**Which share of Ag replaced by Li gives AgCl (rock salt) the transverse speed of sound I wanted**

Here the goal is a transverse speed of sound of 1.842 km/s for AgCl (rock salt), to within 0.100 km/s, by adjusting the share of Ag replaced by Li. I did the calculations with PBEsol in VASP 6.6.1. My runs are limited to 0, 25, 50, 75 and 100 %, with nothing in between.

My first run was at 75 %, which gives 2.327 km/s. That is too high, and one run doesn't tell me which way to go, so I made a second run at 50 %. It gives 1.798 km/s. That is within the tolerance, so I stopped there.